The question addressed here is what share of Zn replaced by Cd gives Zn2SeS (Pmn2_1) a lattice parameter a of 4.0894 Å, allowing a deviation of 0.0200 Å. It is answered by calculations with PET-OMat-S in UPET. Results can be obtained at 0, 25, 50, 75 and 100 %, but not at intermediate or further settings.

The value obtained at 75 %, the starting point, is 4.1777 Å. This is above the target. Since a single run does not show which direction to take, a second run is made at 25 %, giving 4.0286 Å.

Fitting a straight line to the two most recent points suggests about 45 %. The closest setting that can be used is 50 %, where the result is 4.0943 Å. This value meets the target within the tolerance, and the search is therefore complete.